The goal is a formation energy of −0.69 eV/atom, within 0.04 eV/atom. The candidates are 10 crystals of three elements. We compute them one by one using MACE-MPA-0 in MACE.

Here is the mean nearest-neighbour distance of each candidate. We know these from earlier calculations.

```
candidate         mean nearest-neighbour distance (Å)
YCo2Ge2 (I4/mmm)                                 2.49
AlGa3S6 (R3)                                     2.40
Cu3SbS4 (I-42m)                                  2.33
Al2CoCu (P4mm)                                   2.46
Na4CuO3 (Cc)                                     2.11
NbGeO4 (P2/c)                                    1.94
FeNi2S4 (spinel)                                 2.16
In3Ni2Cu (Cmmm)                                  2.65
BaBe2P2 (I4/mmm)                                 2.48
TiMoB4 (Pmmm)                                    1.96
```

Among crystals of three elements, earlier results link the two properties. A larger mean nearest-neighbour distance mostly comes with a higher formation energy. That guides the next choice. The search begins with AlGa3S6. Its formation energy is −0.61 eV/atom. That is too high. So we want a crystal whose mean nearest-neighbour distance is smaller. We take FeNi2S4, with a mean nearest-neighbour distance of 2.16 Å. It gives −0.38 eV/atom. The rule of thumb fails for FeNi2S4. Its result is further from the target. The mean nearest-neighbour distance is only part of the picture. Since the result is above the target, the next candidate was TiMoB4, with a smaller mean nearest-neighbour distance of 1.96 Å. This gave −0.72 eV/atom. That is close enough to the target. This crystal is the one, and it took three runs to find.